**Search over biaxial strain in the (11-20) plane for a target volume per atom in Y3Cu2 (P6_3/m)**

Using VASP 6.6.1 with PBEsol, we locate the biaxial strain in the (11-20) plane at which Y3Cu2 (P6_3/m) reaches a volume per atom of 23.61 Å³ to within 0.03 Å³. The available settings are limited to 0, +1, +2 and +3 %.

We start at 0 % and obtain 23.09 Å³. We know that stretching a crystal usually gives it more volume. As the present value is too low, the search continues with +1 % and obtains 23.24 Å³.

A linear estimate from the last two runs places the target near +3.5 %. We run the closest available setting, +3 %, and obtain 23.59 Å³. The search therefore ends after three runs, since the result falls within the tolerance.